The biaxial strain in the (0001) plane is sought at which the minimum direct gap of BaLiAs (P-6m2) comes to 0.726 eV, within 0.005 eV. The minimum direct gap is calculated with RPBE in SIESTA 5.4.2. Only the settings -2.4, -1.2, 0, +1.2 and +2.4 % are available for calculation.

Run 1 (+1.2 %): 0.699 eV. Below the target, with no direction known from a single run. Run 2, at 0 %: 0.728 eV. That meets the target of 0.726 eV within the tolerance, so no further run is needed. Interpolating between the runs gives about +0.08 % for exactly 0.726 eV.